**Screening of crystals of space group P-6m2 for a chosen value of the formation energy**

Which of 12 crystals of space group P-6m2 reaches a formation energy of -2.0189 eV/atom within 0.0800 eV/atom? I address this with PBE calculations in VASP 6.6.1, one candidate after another.

The table gives the mean nearest-neighbour distance of every candidate, as obtained in earlier calculations.

| candidate | mean nearest-neighbour distance (Å) |
|---|---|
| ZrTiN2 | 2.20 |
| YMn6GeSn5 | 2.71 |
| Cs4SnPCl3 | 3.32 |
| Li6TeC | 2.24 |
| ScAlN2 | 2.05 |
| TiPdRu2Si2 | 2.52 |
| Zr2NbN3 | 2.27 |
| BaSrZr2Se6 | 2.87 |
| Ru6WMo | 2.70 |
| InCu2Ag3 | 2.77 |
| HfGeO4 | 1.81 |
| HfTa2N3 | 2.25 |

Among crystals of space group P-6m2, a larger mean nearest-neighbour distance has mostly gone with a higher formation energy in earlier results, and I rely on this to choose among the candidates.

For the first candidate, InCu2Ag3, the calculation gives 0.1212 eV/atom. Since the value is too high, the next candidate should have a smaller mean nearest-neighbour distance. I take ScAlN2 (2.05 Å), which yields -1.3932 eV/atom. With the result above the target, I move to HfGeO4, whose mean nearest-neighbour distance of 1.81 Å is smaller. The calculation gives -2.4299 eV/atom. I stopped the search once no untried candidate remained with mean nearest-neighbour distance between 1.81 Å and 2.05 Å, the range implied by my results and by the search rule. In total I made three runs. The closest I came was HfGeO4's -2.4299 eV/atom.